Here we search 13 crystals that contain nickel for a density of 14.47 g/cm³, allowing 0.40 g/cm³. The calculations use rev-vdW-DF2 in VASP and treat one candidate at a time.

Each candidate comes with a known mean atomic mass, listed here.

```
candidate,structure,mean atomic mass (u)
Ni4Cu5Pt,P4/mmm,74.8
TiAlNi2,Heusler,48.1
InNiAu2,Pmmm,141.9
Al5Ni4Pt,P4/mmm,56.5
NiSO,R3m,35.6
Al3Ni,Pmmm,34.9
Ni3Pt2Ru3,P4mm,108.7
Ni2As3P2F3,Cm,46.1
FeNiI4,C2/m,103.7
LaNi2Si2,I4/mmm,62.5
NiPtO4,P2/m,53.0
Ni4Te3Se,P4mm,87.1
NiO,rock salt,37.3
```

In earlier results for crystals that contain nickel, crystals whose mean atomic mass is higher mostly have a density that is higher. This gives us a reasonable order in which to try the candidates.

We begin with NiPtO4, which gives 8.09 g/cm³. That lies below the target, so we look for a higher mean atomic mass. The choice is Ni3Pt2Ru3, whose mean atomic mass is 108.7 u, and the result is 13.90 g/cm³. This is too low, so we turn to a crystal with a higher mean atomic mass: InNiAu2, whose mean atomic mass is 141.9 u. It gives 14.21 g/cm³. This is close enough to the target, so we have found the crystal in question.